Finding the crystal among crystals of space group R-3m with the wanted Debye temperature

This search goes through 10 crystals of space group R-3m looking for a Debye temperature of 210 K, within 10 K. We run PET-OMAD-S in UPET 0.3.1 on one candidate at a time. Below is the mean atomic mass for every candidate, known before the search starts.

```json
[
  {"candidate": "K3Cu3As2", "mean atomic mass (u)": 57},
  {"candidate": "K3Cu3Sb2", "mean atomic mass (u)": 69},
  {"candidate": "NaLuS2", "mean atomic mass (u)": 66},
  {"candidate": "NaBiS2", "mean atomic mass (u)": 74},
  {"candidate": "ZrTi4N5", "mean atomic mass (u)": 35},
  {"candidate": "AgBiS2", "mean atomic mass (u)": 95},
  {"candidate": "GeBiTe2", "mean atomic mass (u)": 134},
  {"candidate": "LiBiSe2", "mean atomic mass (u)": 93},
  {"candidate": "K3Cu3P2", "mean atomic mass (u)": 46},
  {"candidate": "TiTaAl2Ru4", "mean atomic mass (u)": 86}
]
```

We lean on earlier results for crystals of space group R-3m, in which a higher mean atomic mass mostly goes together with a lower Debye temperature. The search opens with GeBiTe2. Its Debye temperature is 166 K. The result is below the target, so the next pick has a lower mean atomic mass. That is AgBiS2, with 95 u, and it gives 198 K. That is too low, so we moved to a crystal with a lower mean atomic mass: LiBiSe2, at 93 u. It gives 211 K. So this is the crystal we were looking for, and the search ends after three runs.